**Search over biaxial strain in the (0001) plane for a target volume per atom in WSe2 (P6_3/mmc)**

This entry records the search for the biaxial strain in the (0001) plane at which the volume per atom of WSe2 (P6_3/mmc) reaches 19.1 Å³, within 0.1 Å³. Each run is an LDA calculation performed in Quantum ESPRESSO. Calculations are available only at the following settings: -1.2, 0, +1.2 and +2.4 %.

The initial setting is 0 %, and the corresponding result is 19.5 Å³.

So far the result is too high. It is known that stretching a crystal usually gives it more volume. The search therefore moves to −1.2 %, which yields 19.1 Å³. The deviation from the target is within the tolerance, and the search stops here.